This section searches 11 crystals of space group R3m that contain selenium for a density of 9.3 g/cm³ ± 0.2 g/cm³. Calculations use r2SCAN+D3(BJ) in VASP, one candidate at a time.

Known values of mean atomic mass for all candidates:

| candidate | mean atomic mass (u) |
|---|---|
| GaTlTeSe | 120.17 |
| WTeSe | 130.14 |
| In2TeSe | 109.05 |
| Al2TeSe | 65.13 |
| Ta3NbSe8 | 105.63 |
| Ga2TeSe | 86.50 |
| HgPbSe2 | 141.43 |
| ScSbSe3 | 80.73 |
| SeCO | 35.66 |
| SbAsTe2Se | 106.17 |
| Sc4SbAs3Te4Se8 | 83.43 |

For crystals of space group R3m that contain selenium, earlier results indicate that the density is mostly higher where the mean atomic mass is higher. Candidates are selected accordingly.

First calculated: SeCO, with a density of 2.6 g/cm³. The result falls short of the target. The next choice, WTeSe, has a higher mean atomic mass of 130.14 u and gives 9.4 g/cm³. Search complete: this crystal meets 9.3 g/cm³.